Here we search 10 crystals of space group Pm for a Young's modulus of 167.8 GPa. The tolerance is 10.0 GPa. We calculate one candidate after the other with PET-OMat-S in UPET.

First, the mean nearest-neighbour distance of every candidate. Earlier calculations give these values:

```
candidate      mean nearest-neighbour distance (Å)
Co2Ag2Si3Ge                                 2.3752
HfMoCN                                      2.0993
Zn3Pd3GeSn                                  2.7067
TaW5N6                                      2.1989
AlInAsP                                     2.4682
Ni2PtRuSi2Ge2                               2.3860
Pd4Ir2SiGe2                                 2.4545
Pd2PtIrSi4                                  2.4283
Al2GaIn3As6                                 2.5288
Ni2SiGe                                     2.3631
```

Earlier results for crystals of space group Pm show that those with a larger mean nearest-neighbour distance mostly have a lower Young's modulus. We use this to guide the choice.

Our first calculation is for Co2Ag2Si3Ge. It gives 106.7 GPa. That is too low. So next we pick a crystal with a smaller mean nearest-neighbour distance: Ni2SiGe, at 2.3631 Å. It gives 144.0 GPa. This is too low, so we go to a crystal with a smaller mean nearest-neighbour distance. That is TaW5N6, with 2.1989 Å. Its result is 387.6 GPa. So far the results point to a window. The wanted crystal should have its mean nearest-neighbour distance between 2.1989 Å and 2.3631 Å. That follows from the data and from the rule we searched by. But no untried candidate sits in that window, so the search closes empty. Closest so far: Ni2SiGe, with 144.0 GPa.